To find a crystal with a transverse speed of sound of 3.87 km/s, within 0.04 km/s, among 10 crystals of space group P4/mmm, the candidates are calculated successively with PET-OMat-S in UPET 0.3.1. The candidates, together with their volumes per atom from earlier calculations, are listed below.

```
candidate    volume per atom (Å³)
Al6Co3PtRu2                  12.8
HfVSiC                       14.4
HfTiRu4Si4                   15.4
Ti2Ru3W                      14.7
Mn2NiPd                      13.7
HfWO4                        10.8
ZrTaCN                       11.7
TiNbCo6                      11.8
TaVIr2                       15.0
RbSr3AsSe2                   37.7
```

In earlier results for crystals of space group P4/mmm, the volume per atom and the transverse speed of sound mostly move in opposite directions, those with a larger volume per atom having a lower transverse speed of sound. This serves as a guide to the choice. The first calculation, for RbSr3AsSe2, gives a transverse speed of sound of 2.04 km/s. Being too low, this value points to a crystal with a smaller volume per atom. ZrTaCN, with 11.7 Å³, is calculated next and gives 3.87 km/s. With this value, the crystal meets the target of 3.87 km/s and the search is complete after two runs.